Setting the strain along [001] under uniaxial stress for a target volume per atom in ScInN2 (P4/mmm)

Which strain along [001] under uniaxial stress brings the volume per atom of ScInN2 (P4/mmm) to 12.05 Å³, give or take 0.01 Å³? Runs with r2SCAN in the unnamed plane-wave code settle it. The available runs cover 0, +1, +2 and +3 % and nothing in between.

Starting from +2 %, the calculation gives 12.16 Å³.

So far the result is too high, and stretching a crystal usually gives it more volume. That points the search toward 0 %, where the value becomes 12.05 Å³. The value meets the target of 12.05 Å³ within the tolerance. The search is complete after two runs.